The task is to identify which of 8 crystals of space group P2 has a density of 7.744 g/cm³, within 0.100 g/cm³. The density is calculated with CHGNet 0.3.0 in the chgnet package, one candidate at a time.

The following table gives the known mean atomic mass for every candidate.

| candidate | mean atomic mass (u) |
|---|---|
| Hf2SiPbO8 | 60.02 |
| ZrHfNbMoO8 | 48.88 |
| HfNbV2O8 | 41.77 |
| NbIn2SbO8 | 47.69 |
| MgZnTe2O8 | 39.41 |
| WSn3O8 | 55.66 |
| MgZnW2O8 | 48.78 |
| SiGeSnO6 | 35.05 |

Earlier results for crystals of space group P2 show that those with a higher mean atomic mass mostly have a higher density. This guides the choice of candidates.

The first candidate is HfNbV2O8, with a calculated density of 5.399 g/cm³. This is too low, so a crystal with a higher mean atomic mass is taken next. The choice is WSn3O8, with a mean atomic mass of 55.66 u, and it gives 7.004 g/cm³. Since the result is too low, the search moves to a higher mean atomic mass. The candidate Hf2SiPbO8, whose mean atomic mass is 60.02 u, gives 8.592 g/cm³. The screening stops here without a result. Taken together, the computed values and the selection rule indicate a mean atomic mass between 55.66 u and 60.02 u for the wanted crystal, and none of the candidates still untried lies in that range. The value closest to the target of 7.744 g/cm³ was 7.004 g/cm³, obtained for WSn3O8.